Which thickness of a film with (001) faces gives Hf2Cu (I4/mmm) a density of states near the Fermi level of 2.15 states/eV per atom, to a tolerance of 0.05 states/eV per atom? Runs with r2SCAN in VASP settle the question. Before these calculations, the structures were relaxed with PBE. Results can be obtained at 5.6, 11.2, 16.8 and 22.3 Å and at no other setting.

The initial run is made at 11.2 Å and gives 1.72 states/eV per atom. This is too low, and a single run cannot show which way to move, so a second run is made at 5.6 Å. It gives 2.13 states/eV per atom. This falls within the tolerance of the target, so the search ends.